The question is at which biaxial strain in the (0001) plane the minimum direct gap of Mg8TeSe3S4 (P3m1) reaches 0.96 eV, within 0.01 eV. I approached it with LDA calculations in CP2K. The geometries used here come from an earlier relaxation with PBE. It should be said that the calculations are restricted to 0, +0.75, +1.5 and +2.25 %.

At +2.25 %, the calculation gives 1.04 eV. With the first run at the end of the available range giving a value that is too high, all remaining settings lie on one side of it. Of these, +1.5 % is tried next and gives 1.00 eV.

A straight line through the last two runs reaches the target at about +0.75 %. The nearest available setting is +0.75 %, which gave 0.96 eV. That is close enough to the target of 0.96 eV, and the search concludes after three runs.